Identification of a crystal with a target volume per atom among crystals of four elements

Among 11 crystals of four elements, one is to be found whose volume per atom equals 23.149 Å³ within a tolerance of 0.600 Å³. The candidates are calculated one after another, with PET-OMat-S in UPET.

The mean atomic mass of each candidate is already known and is listed below.

```
candidate	structure	mean atomic mass (u)
InCu3AgBi	P-6m2	104
FeCuGe2O6	R3	36
ZrHfWC	P-6m2	116
Zn4CdSe3S2	I-4m2	67
HfSi2Ge2C	Imm2	65
Sc4Al3InN8	C2/m	30
V2Co4SiGe3	Amm2	58
BaCaW2O8	I-4	56
Fe2Co3Ni3Pd	P31m	63
Ga3SbAsP	P3m1	73
GaIn2SbP2	P3m1	81
```

For crystals of four elements, earlier results indicate that the volume per atom is mostly larger where the mean atomic mass is higher. This trend is used in choosing the next candidate. The first candidate is GaIn2SbP2, and its volume per atom is found to be 27.593 Å³. This is too high, so a crystal with a lower mean atomic mass is taken next: Fe2Co3Ni3Pd, whose mean atomic mass is 63 u. It gives 11.212 Å³. A straight-line estimate gives a mean atomic mass of approximately 76 u for the target. Of the candidates left, Ga3SbAsP lies nearest, at 73 u, and a value of 24.813 Å³ is found. From a linear estimate based on the last two results, the target should be met at a mean atomic mass near 72 u. The closest candidate left is Zn4CdSe3S2, with 67 u, for which 23.315 Å³ is obtained. This result is within the tolerance of the target, so the search among the crystals is complete.